# Identifying a crystal with a chosen substitution energy among indium-doped crystals

Among 11 indium-doped crystals, the aim is a substitution energy of 7.580 eV (tolerance 0.300 eV). Candidates are calculated one by one using PBE in VASP.

Previous calculations provide the following values of change in volume per atom for the candidates:

| candidate | crystal structure | defect | change in volume (%) |
|---|---|---|---|
| MnPt3 | Cu3Au type | In-doped, cell of 32 atoms | 1.21 |
| Si2GeO6 | C2 | In-doped, cell of 36 atoms | 3.76 |
| MgZnAl4O8 | Cm | In-doped, cell of 28 atoms | 3.50 |
| Sr2NCl | R-3m | In-doped, cell of 28 atoms | -0.62 |
| HfTaAlC | P-3m1 | In-doped, cell of 32 atoms | 1.02 |
| MnCr2S4 | spinel | In-doped, cell of 28 atoms | 1.95 |
| GaPt6Sn | P4/mmm | In-doped, cell of 32 atoms | -0.16 |
| MgZn3O4 | I-42m | In-doped, cell of 32 atoms | 2.64 |
| ScNbSi2O8 | I-4m2 | In-doped, cell of 36 atoms | 5.79 |
| BaZnSbF | P4/nmm | In-doped, cell of 32 atoms | 1.67 |
| Al3GaSb4 | R3m | In-doped, cell of 32 atoms | 1.20 |

Earlier results for indium-doped crystals show that a larger change in volume per atom mostly goes with a higher substitution energy, which guides the choice of candidates.

For In-doped MnPt3, the first candidate, the substitution energy comes out as 0.104 eV.

The result falls short of the target. We turn to In-doped ScNbSi2O8, whose change in volume per atom is larger at 5.79 %, and obtain 7.554 eV.

The search concludes with this crystal, which matches the target.